### Screening of crystals that contain gallium for a target band gap

Sought: which of 13 crystals that contain gallium has a band gap of 3.443 eV, within 0.100 eV. The band gap is calculated with PBEsol in SIESTA 5.4.2, one candidate at a time. Structures were relaxed beforehand with r2SCAN, not with the method used here. Each candidate's mean atomic mass is known from the start. The values are as follows.

```
candidate    structure  mean atomic mass (u)
K2GaBO4          F-43m                    28
Ga3AlAs4          P3m1                    67
GaCdCuO3          P3m1                    49
Ga2CoO4         spinel                    37
ScGa2InN4         P4mm                    44
Ga7As6P            R3m                    69
Ga2PN           Pmc2_1                    46
Ga7Sb6As           R3m                    92
Li2GaRh          F-43m                    47
Nb12Al2GaSn       Fm-3                    85
SrGaGe           P-6m2                    77
Sc2AlGaN4         P3m1                    30
Ga4Ag3          I4/mmm                    86
```

Earlier results for crystals that contain gallium show that those with a higher mean atomic mass mostly have a smaller band gap. This was used to guide the choice.

The first candidate is Sc2AlGaN4, with a band gap of 2.693 eV.

The value lies below the target. A lower mean atomic mass is therefore sought, and K2GaBO4, at 28 u, gives 3.394 eV.

This crystal meets the target. The search was completed in two runs.